### Finding the biaxial strain in the (0001) plane at which SrZnCdAs2 (P3m1) reaches a chosen density

The aim is a density of 5.758 g/cm³ for SrZnCdAs2 (P3m1), within 0.010 g/cm³, by changing the biaxial strain in the (0001) plane. Each setting was calculated with r2SCAN+D4, using the unnamed plane-wave code. One thing to be aware of is that the setting cannot be varied freely. Runs are possible at 0, +1, +2 and +3 % and at no other values.

At +3 %, the starting point, the result is 5.537 g/cm³. The current result is too low, and stretching a crystal usually lowers its density. Putting those two together, the next setting to try was +2 %. It gave 5.607 g/cm³. A straight line through the last two runs reaches the target at about -0.2 %. The nearest setting available is 0 %, which gives 5.753 g/cm³. Since this is within the tolerance, the search is finished, with three runs in total.

Below are all the runs described above, listed in the order I made them.

```
strain (%)  density (g/cm³)
3                     5.537
2                     5.607
0                     5.753
```